# Search over biaxial strain in the (0001) plane for the volume per atom of ZnS (P6_3mc)

For ZnS (P6_3mc), the biaxial strain in the (0001) plane giving a volume per atom of 18.99 Å³, within 0.04 Å³, was sought. The runs used PET-OMAD-S in UPET 0.3.1. Runs were available for -1.6, -0.8, 0, +0.8 and +1.6 %, and only for these.

A first run was made at 0 %. It gave 19.22 Å³. -1.6 % was run next and gave 18.80 Å³. It lay on the side indicated by physics, since stretching a crystal usually gives it more volume and the value so far had been too high. The straight line through the last two points crossed the target at about -0.88 %. At -0.8 %, the nearest setting, the result was 19.01 Å³. This was within the tolerance, and the search ended after three runs.